We seek the pressure at which the lattice parameter a of CdSiN2 (R3m) reaches 3.106 Å within 0.006 Å, using calculations with PBE+D3 in CP2K. Runs exist for 0, 4, 8 and 16 GPa and for no other setting.

We start at 0 GPa, which gives 3.143 Å.

As pressure usually shortens the lattice parameters and the result so far is too high, the search moves to 4 GPa, giving 3.108 Å.

The target of 3.106 Å is thus met within tolerance, after two runs.